# Finding the pressure that gives Nb3P (I-42m) a chosen lattice parameter c

This section describes a search: at which pressure does the lattice parameter c of Nb3P (I-42m) come to 4.9120 Å, within 0.0060 Å? The calculations were done with PET-OMat-S, using UPET 0.3.1. The choice is limited to 0, 5, 10 and 20 GPa. Runs at other settings are not possible.

The first run, at 0 GPa, gives 5.0444 Å. The result so far is too high, and pressure usually shortens the lattice parameters. On that basis the search continues with 10 GPa, which returns 4.9747 Å. The last two points, joined by a straight line, suggest about 19.0 GPa. We take the nearest available setting, 20 GPa, which gives 4.9157 Å. This meets the target of 4.9120 Å within the tolerance, so no further runs are needed.